Finding the pressure at which HgCdSe2 (P3m1) reaches a chosen lattice parameter c

We wish to determine the pressure that brings the lattice parameter c of HgCdSe2 (P3m1) to 7.058 Å, to within 0.009 Å. The calculations are made in GPAW with PBE. The calculations can be carried out only at the following settings: 0, 1, 2, 3 and 4 GPa.

To begin with, we try 4 GPa, and the result is 7.020 Å.

Our result is too low, and we use what is known to decide the next step. As pressure usually shortens the lattice parameters, the appropriate setting is 3 GPa. With it we obtain 7.057 Å.

Since this value is close enough to the target of 7.058 Å, the search is complete. It took two runs.